At what pressure does the maximum zone-centre phonon frequency without LO shift of NbNO (I4_1md) come to 774.53 cm⁻¹ (within 1.00 cm⁻¹)? To find out, we ran PBE calculations in VASP. Runs can only be done at the following settings: 0, 4, 8 and 16 GPa.

Starting at 0 GPa, we get 765.97 cm⁻¹. The first run already used the setting at one end of the range, and the result came out too low. That leaves only the settings on one side, so the next run uses 8 GPa, which gives 781.60 cm⁻¹. A linear estimate based on the last two runs lands at about 4.4 GPa. The run at the nearest setting, 4 GPa, gives 774.06 cm⁻¹. This is close enough to the target of 774.53 cm⁻¹, which ends the search after three runs.